The task is to find which of 14 crystals that contain tantalum has a density of 14.9 g/cm³, to within 0.3 g/cm³. We work through the candidates one by one. The calculations use HSEsol in the unnamed code. The mean atomic mass of each candidate is already known. It is listed below.

```
candidate    structure  mean atomic mass (u)
Ta2Ru           I4/mmm                   154
HfTaMoC3          Imm2                    82
Ta2C         CdI2 type                   125
Ta2NbVN4          Pmm2                    70
HfTaWC3           Imm2                    97
HfTa2NbN4         Pmm2                    86
Ti3TaCu2        P4/mmm                    75
Ta6AlNi           Pm-3                   146
Ta6Si2Ge         P-62m                   135
TiTa2NbN4         Pmm2                    70
Ta4Al3          P6/mmm                   115
Ta2NbRuN4         Pmm2                    76
Ti2TaSi4Ge2       C222                    59
TaS          NiAs type                   107
```

For crystals that contain tantalum, earlier results show that the mean atomic mass and the density mostly rise together. So a higher mean atomic mass points to a higher density. I chose candidates with this in mind. For Ti2TaSi4Ge2, the first candidate, we get 6.9 g/cm³. That value is too low. We move to a higher mean atomic mass and take Ta2Ru, whose mean atomic mass is 154 u. The result is 15.9 g/cm³. We draw a straight line through the last two results. It meets the target at a mean atomic mass of about 143 u. The nearest remaining crystal is Ta6AlNi (146 u). Its result is 14.8 g/cm³. This is within the tolerance of the target. So this is the crystal we were looking for.